We look for a crystal among 10 crystals of space group Pm that contain oxygen with a longitudinal speed of sound of 7.3 km/s. A result within 0.1 km/s counts. Each candidate is calculated on its own with SevenNet-l3i5+D3(BJ) in SevenNet. Earlier calculations give the volume per atom for each candidate. They are listed in the table below.

```
candidate	volume per atom (Å³)
Ag2C2SN2O	16.918
Li2C2SN2O	14.736
Gd3YSc4O12	12.464
Si2GeSnO8	9.327
MgZn2CdO4	13.132
LaLu2YO6	13.752
GdY3Sc4O12	12.367
ZrHfSiGeO8	10.730
La3YO6	15.588
Lu3YO6	12.738
```

For crystals of space group Pm that contain oxygen, earlier results show that the volume per atom and the longitudinal speed of sound mostly move in opposite ways. So a larger volume per atom points to a lower longitudinal speed of sound. I chose candidates with this in mind.

First we calculate La3YO6. It gives 4.8 km/s.

Since the result is too low, we look for a smaller volume per atom. GdY3Sc4O12 has 12.367 Å³. Its result is 7.1 km/s.

The result is below the target. The next candidate should have a smaller volume per atom. We choose ZrHfSiGeO8, at 10.730 Å³. It gives 7.6 km/s.

The search ends here without a match. From the results so far and the search rule, the wanted crystal should have a volume per atom between 10.730 Å³ and 12.367 Å³. None of the untried candidates has a volume per atom in this range. The closest result was that of GdY3Sc4O12, with 7.1 km/s.